Which pressure gives YSe (rock salt) a volume per atom of 22.91 Å³ within 0.05 Å³? Calculations with r2SCAN in VASP answer this. Only 0, 1, 2, 3 and 4 GPa can be used as settings for the runs.

We start at 0 GPa and obtain 23.88 Å³.

Because pressure lowers the volume per atom, a value that is too high points to 2 GPa as the next setting. That run gives 23.35 Å³.

The last two runs, joined by a straight line, point to about 3.7 GPa. At 4 GPa, the nearest setting available, the result is 22.88 Å³.

With the result this close to 22.91 Å³, within the tolerance, no further runs are needed. The search took three runs.

Table of all runs in chronological order:

| pressure (GPa) | volume per atom (Å³) |
|---|---|
| 0 | 23.88 |
| 2 | 23.35 |
| 4 | 22.88 |